**Finding the biaxial strain in the (010) plane that gives MgGeO3 (Cmcm) a target band gap**

For MgGeO3 (Cmcm), we look for the biaxial strain in the (010) plane that gives a band gap of 2.41 eV within 0.03 eV, using PBEsol calculations in the unnamed plane-wave code. Runs are possible only at -2, -1, 0, +1 and +2 %, and the search therefore stays within this set.

The first run, at 0 %, gives 2.77 eV. This is too high, and one run does not show which way to go, so we make a second run at +1 %. It gives 2.60 eV.

Drawing a straight line through the last two results, we expect the target at about +2.1 %. The run at +2 %, the nearest setting, yields 2.42 eV. That meets the tolerance, so no further run is needed.